**Finding the pressure that gives VB2 (P6/mmm) a chosen product of resistivity and mean free path**

We want the pressure at which VB2 (P6/mmm) has a product of resistivity and mean free path of 7.151 ×10⁻¹⁶ Ω m². A deviation of up to 0.010 ×10⁻¹⁶ Ω m² is acceptable. The calculations use r2SCAN in the unnamed plane-wave code. Runs are available only at 0, 5, 10 and 15 GPa.

We begin at 15 GPa. The result is 7.028 ×10⁻¹⁶ Ω m². The search starts at the edge of the range of settings. That first value is already too low. So every remaining candidate lies on one side. Next comes 5 GPa. The result is 7.158 ×10⁻¹⁶ Ω m². That result is close enough to the target of 7.151 ×10⁻¹⁶ Ω m². The search stops here. An interpolation between runs places exactly 7.151 ×10⁻¹⁶ Ω m² at about 5.54 GPa.